For LaPb3 (Cu3Au type), the share of Pb replaced by Sn is sought at which the longitudinal speed of sound comes to 3.513 km/s (within 0.040 km/s). Calculations with PBE in GPAW 26.7.0 were used for this. Only a fixed set of settings can be used for the runs, namely 0, 33.3, 66.7 and 100 %.

A first calculation was made at 33.3 %, giving 2.930 km/s. This is too low, and from one run the direction to go is not known, so a second run is made at 66.7 %. It gives 3.191 km/s. The change was in the right direction but too small, so the next run was made further on, at 100 %. This gives 3.525 km/s. The result is close enough to the target of 3.513 km/s, and three runs were needed in total.

All runs described above are listed below in the order in which they were carried out.

| share replaced (%) | longitudinal speed of sound (km/s) |
|---|---|
| 33.3 | 2.930 |
| 66.7 | 3.191 |
| 100 | 3.525 |